ScGaInN3 (P3m1): adjusting the biaxial strain in the (0001) plane to match a given band gap

Let us find the biaxial strain in the (0001) plane at which ScGaInN3 (P3m1) reaches a band gap of 2.697 eV, to within 0.020 eV. We try settings one at a time, calculating each with VASP 6.6.1 at the HSE06 level. The structures used here were relaxed beforehand with PBEsol. The available settings are limited to 0, +0.75, +1.5 and +2.25 %.

At 0 %, the first calculation gives 2.883 eV. We began at one end of the range and got a value above the target. The search can only continue in one direction now. Trying +0.75 % gives 2.824 eV. Drawing a straight line through the last two points, we expect the target near +2.36 %. We run the closest setting, +2.25 %, and get 2.553 eV. From the last two results, a straight line suggests about +1.45 %. So we try +1.5 %, the nearest available setting. The result is 2.692 eV. This is within the tolerance, so the search ends here.